The question was which of 10 crystals that contain selenium had a minimum direct gap of 1.7 eV, within 0.1 eV. It was answered by optB88-vdW calculations in VASP 6.6.1, one candidate after another. Relaxed structures were taken from prior PBEsol calculations.

The mean atomic mass was available for all candidates before the search and is shown in the following table.

```
candidate    structure  mean atomic mass (u)
Zn6Te5Se          P3m1                  92.4
Sn2SeS3           Imm2                  68.8
Hf2SeS3           Imm2                  88.7
SiSnSe2S2           C2                  61.5
KNaSeO4          P-3m1                  29.3
PbSe         rock salt                 143.1
Pb2SeS          P4/mmm                 131.4
CdPbSe2           P3m1                 119.4
Ga2Tl2Te3Se       Fmm2                 126.2
Ge5Te2Se2S          Cm                  80.8
```

The choice of the next candidate was guided by earlier results for crystals that contain selenium: in these, a higher mean atomic mass was mostly found together with a smaller minimum direct gap.

The first calculation, for KNaSeO4, gave a minimum direct gap of 3.7 eV. The value exceeded the target, so the search moved to a higher mean atomic mass, taking Zn6Te5Se (92.4 u). It gave 0.7 eV. The straight line through the two latest results met the target at a mean atomic mass of about 71.4 u, and Sn2SeS3, at 68.8 u, was the nearest candidate left. It gave 0.6 eV. Against expectation from the mean atomic mass, the result for Sn2SeS3 moved away from the target. The search continued with other candidates. Since the value was too low, SiSnSe2S2 was calculated next, as its mean atomic mass of 61.5 u was lower. The result was 1.7 eV. With this, the crystal matching 1.7 eV had been found, after four runs.